Target: a transverse speed of sound of 4.92 km/s ± 0.20 km/s, among 14 crystals of three elements. Each transverse speed of sound is calculated individually with PET-MAD-S 1.6 in UPET. Known values of the mean atomic mass for the candidates:

<table>
<tr><th>candidate</th><th>mean atomic mass (u)</th></tr>
<tr><td>TiNbSi4 (F222)</td><td>42.19</td></tr>
<tr><td>AlInP2 (R3m)</td><td>50.94</td></tr>
<tr><td>ZrWSe4 (Pc)</td><td>98.49</td></tr>
<tr><td>Zr3WO8 (P1)</td><td>48.79</td></tr>
<tr><td>Nb4WSi5 (R-3m)</td><td>69.59</td></tr>
<tr><td>Li2Al3Ag3 (Pmmm)</td><td>52.30</td></tr>
<tr><td>Ga3As2P (P3m1)</td><td>65.00</td></tr>
<tr><td>Si12Ge3Sn (R3m)</td><td>42.10</td></tr>
<tr><td>Si4SnC5 (I-4m2)</td><td>29.11</td></tr>
<tr><td>BaAlSi (P-6m2)</td><td>64.13</td></tr>
<tr><td>InB5N6 (P31m)</td><td>21.08</td></tr>
<tr><td>La2BiTe (I4_1/amd)</td><td>153.60</td></tr>
<tr><td>RbTe2Se6 (R-3m)</td><td>90.50</td></tr>
<tr><td>Li2Ag3Au3 (P-3m1)</td><td>116.05</td></tr>
</table>

In earlier results for crystals of three elements, the transverse speed of sound is mostly lower where the mean atomic mass is higher. The search relies on this within these crystals.

1. For La2BiTe, the first candidate, the calculated transverse speed of sound is 1.72 km/s.
2. The result is below the target. We move to a lower mean atomic mass and try RbTe2Se6 (90.50 u), which gives 1.01 km/s.
3. The result for RbTe2Se6 moved away from the target, against the rule of thumb, so the mean atomic mass is not all that counts. Since the value is too low, we choose InB5N6, whose mean atomic mass is lower at 21.08 u. The result is 6.92 km/s.
4. The last two results, on a straight line, reach the target at a mean atomic mass of about 44.57 u. We take TiNbSi4 (42.19 u), the nearest remaining, and get 5.05 km/s.

This crystal matches the target of 4.92 km/s, and the search ends after four runs.